# A chosen band gap sought among crystals of three elements

Sought among 11 crystals of three elements: a band gap of 2.045 eV, within 0.100 eV. Candidates are calculated one at a time with LDA in Quantum ESPRESSO 7.5. Geometries come from a relaxation with HSE06.

Candidates and their known mean atomic mass:

```
candidate  structure  mean atomic mass (u)
CaPbP2         I-42d                    77
SrWO4         I4_1/a                    56
Ga2GeS         I-42d                    61
HfSi5N8          I-4                    31
MgTiO3           R3c                    24
MgGeSb2        I-42d                    85
Sc2GaN3         C2/c                    34
Sc2AlN3         C2/c                    26
MgPbP2         I-42d                    73
Sr2TiO4       I4/mmm                    41
GaCuSe2        I-42d                    73
```

The search is guided by earlier results for crystals of three elements: where the mean atomic mass is higher, the band gap is mostly smaller. Candidate 1 is MgTiO3, with a band gap of 3.474 eV. The result is too high, which points to a higher mean atomic mass. The next candidate is therefore Sr2TiO4, with a mean atomic mass of 41 u, and it gives 1.990 eV. Match found after two runs: this crystal meets 2.045 eV within tolerance.